Which pressure gives BiSbTe2Se (C2) the density we want

For BiSbTe2Se (C2), I searched for the pressure that gives a density of 8.03 g/cm³, within 0.04 g/cm³. The runs used PET-OMAD-S in UPET. The settings available to me are 0, 1, 2 and 3 GPa, and nothing in between.

The first run, at 2 GPa, gives 7.83 g/cm³. The current value is too low. The relevant fact here is that pressure raises the density. Following it, the next setting is 3 GPa. That run gives 8.06 g/cm³. That result meets the target within the tolerance. No further runs are needed.